**Which of the crystals that contain strontium has the Young's modulus we need**

My goal was to find, among 14 crystals that contain strontium, one whose Young's modulus comes to 153 GPa within 8 GPa. I ran PBEsol calculations in VASP for one candidate at a time. For each candidate, the mean nearest-neighbour distance is known from calculations done before:

| candidate | structure | mean nearest-neighbour distance (Å) |
|---|---|---|
| SrTl | CsCl type | 3.4849 |
| NaSr2SiI | P4mm | 3.0180 |
| Sr2CuO3 | Immm | 2.1233 |
| SrSn2PbO6 | Pmm2 | 2.1495 |
| SrCa2SbN | P4/mmm | 2.6493 |
| Sr6TiO8 | Fm-3m | 2.2786 |
| Sr2N | R-3m | 2.5822 |
| SrCaZr2O6 | Cmmm | 2.1710 |
| Sr3SnTe4 | Pm-3m | 3.2756 |
| SrPd | Cmcm | 2.9375 |
| SrMnO3 | cubic perovskite | 2.0518 |
| SrRuO3 | cubic perovskite | 2.1172 |
| BaSrO2 | P4/mmm | 2.6770 |
| SrTaNiAs2 | I-4m2 | 2.6518 |

The choice was guided by earlier results on crystals that contain strontium: those with a larger mean nearest-neighbour distance mostly have a lower Young's modulus.

1. The first candidate was Sr2N. Its Young's modulus is 29 GPa.
2. As the last result was too low, the search moved to a smaller mean nearest-neighbour distance and took SrMnO3 (2.0518 Å), giving 287 GPa.
3. From a linear estimate based on the last two results, the target should be near a mean nearest-neighbour distance of 2.3273 Å. The closest remaining candidate is Sr6TiO8, at 2.2786 Å, which gave 152 GPa.

That makes this the crystal I was after, matching 153 GPa closely enough.